Finding the pressure that gives Mg2Si (antifluorite) the wanted volume per atom

We looked for the pressure at which the volume per atom of Mg2Si (antifluorite) comes to 21.071 Å³, give or take 0.070 Å³. All runs were done with PBEsol in Quantum ESPRESSO. We only have calculations at 0, 1.5, 3 and 4.5 GPa, so those are the settings to choose from.

Starting at 1.5 GPa, we get 20.549 Å³.

The value so far is too low. Since pressure lowers the volume per atom, the next setting to try is 0 GPa, which gives 21.076 Å³.

That is within the tolerance, so the search stops here.

For exactly 21.071 Å³, interpolation between the runs suggests about 0.01 GPa.